### Finding the thickness of a film with (110) faces that gives WSi2 (I4/mmm) its wanted work function

For WSi2 (I4/mmm), we search for the thickness of a film with (110) faces that yields a work function of 4.458 eV within 0.004 eV, running PBEsol calculations in CP2K. The structures we use had previously been relaxed with a different method, r2SCAN. We restrict the runs to 4.5, 6.8, 9.1 and 11.3 Å, and no intermediate settings are computed.

Starting at 4.5 Å, we find 4.512 eV.

With the first run at the edge of the range and its value too high, every remaining candidate lies on one side. The search turns to 6.8 Å and obtains 4.461 eV.

The value now falls within the tolerance, which ends the search after two runs.